Biaxial strain in the (001) plane and the density of Zn4SiSn3P8 (C2)

This section determines the biaxial strain in the (001) plane at which the density of Zn4SiSn3P8 (C2) reaches 4.288 g/cm³, within 0.010 g/cm³, using r2SCAN calculations in VASP. Calculations are available only at the settings -1.2, 0, +1.2 and +2.4 %.

The opening run is made at -1.2 % and gives 4.363 g/cm³.

The value obtained so far is too high. Since stretching a crystal usually lowers its density, the next run uses +1.2 %, which gives 4.216 g/cm³.

Following a straight line through the two latest results leads to about 0.0 %. The nearest setting, 0 %, produces 4.290 g/cm³.

This satisfies the tolerance, which concludes the search.